**Finding the thickness of a film with (100) faces that gives Mg2AlAgS4 (I-42m) the mean nearest-neighbour distance we want**

Our task is to find the thickness of a film with (100) faces at which Mg2AlAgS4 (I-42m) has a mean nearest-neighbour distance of 2.3118 Å, within 0.0020 Å. We shall do this by running HSE06 calculations in the unnamed plane-wave code. Only the following settings are available for the runs: 5.7, 8.5, 11.3 and 14.2 Å.

We begin at 5.7 Å, which gives 2.2787 Å. Our first run sat at one end of the range of settings, and the value it gave was too low. The only way forward is towards the other end, so we try 8.5 Å next and obtain 2.2945 Å. The direction was right and the step too small, so we try 11.3 Å next. It gives 2.3041 Å. Since the last step did not go far enough, we carry on in the same direction to 14.2 Å and obtain 2.3122 Å. This is within the tolerance, so the search ends here.